# Matching a desired effective electron mass within a set of crystals of four elements

Suppose we need a crystal with an effective electron mass of 0.130 mₑ, within 0.030 mₑ, from a set of 13 crystals of four elements. Calculations with PBEsol in the unnamed code are done for one candidate after another.

For each candidate the band gap is already known from earlier calculations. These values are collected below.

| candidate | structure | band gap (eV) |
|---|---|---|
| HfGeSn2O8 | Pm | 1.664 |
| Zn3HgTe3S | Pmm2 | 0.503 |
| Hf2SiGeO8 | I-4 | 4.496 |
| Al4GaIn7N12 | P3m1 | 0.466 |
| BaCaHf2O6 | P4/mmm | 3.614 |
| RbKAl2Br8 | Cmmm | 2.228 |
| Cu8SeSO2 | F-43m | 1.190 |
| Mg3Cd3SeS5 | P3m1 | 1.182 |
| Zn3CdSe2S2 | R3m | 1.212 |
| Zn4TeSe2S | Cm | 0.783 |
| Sr2ZrHfO6 | I4/m | 3.892 |
| Ba3SrTa2O9 | P-3m1 | 3.515 |
| LiTaCu2Se4 | P-42m | 1.501 |

Earlier results help here. Among crystals of four elements, those whose band gap is larger mostly have an effective electron mass that is larger, and this guides the choice.

For LiTaCu2Se4, the first candidate, the result is 0.929 mₑ.

Being above the target, this points to a smaller band gap, so we try Al4GaIn7N12 at 0.466 eV. It yields 0.080 mₑ.

A straight line through the last two results puts the target at a band gap of about 0.527 eV. Of the remaining candidates, Zn3HgTe3S comes nearest with 0.503 eV, and it gives 0.056 mₑ.

Against expectation, Zn3HgTe3S moved away from the target, a reminder that the band gap is only a rough guide. Since the result is too low, we move to Mg3Cd3SeS5, whose band gap of 1.182 eV is larger. Its result is 0.175 mₑ.

Joining the two most recent results by a straight line, the target should lie at a band gap of roughly 0.925 eV. We therefore try Zn4TeSe2S (0.783 eV) and obtain 0.107 mₑ.

This is the crystal that was sought, so the search ends here.